### Finding the biaxial strain in the (0001) plane that gives Nb4Se3S5 (P3m1) the wanted density

We want the biaxial strain in the (0001) plane at which Nb4Se3S5 (P3m1) has a density of 5.246 g/cm³, within 0.010 g/cm³. The calculations for this are done with PBE+D3(BJ) in VASP 6.6.1. We can only run the calculations at the following settings: 0, +1, +2 and +3 %. Values in between are not available.

We start at +1 % and get 5.336 g/cm³. The current result is too high. We can use what we know, namely that stretching a crystal usually lowers its density, to pick +3 % as the next setting. It gives 5.170 g/cm³. If we draw a straight line through the last two results, it hits the target at about +2.1 %. We run the nearest available setting, +2 %, and get 5.253 g/cm³. This result is within the tolerance, and we are done after three runs.